Tuning the volume per atom of ZnTe (wurtzite) through the strain along [0001] under uniaxial stress

The volume per atom of ZnTe (wurtzite) is to be brought to 28.13 Å³, within 0.02 Å³, by choosing the strain along [0001] under uniaxial stress. Calculations use PBEsol in GPAW. Only the settings 0, +0.8, +1.6 and +2.4 % are available for calculation.

The first run, at 0 %, gives 27.74 Å³. The last result was too low. The relevant physical fact is that stretching a crystal usually gives it more volume. Accordingly, +1.6 % was chosen next. This run gave 27.99 Å³. From a straight line through the last two results, the target lies at about +2.50 %. The next run is at +2.4 % and gives 28.12 Å³. This is within the tolerance. The search is complete.

Every run described above appears in the table below, listed in the order it was made.

```
strain (%)  volume per atom (Å³)
0                          27.74
1.6                        27.99
2.4                        28.12
```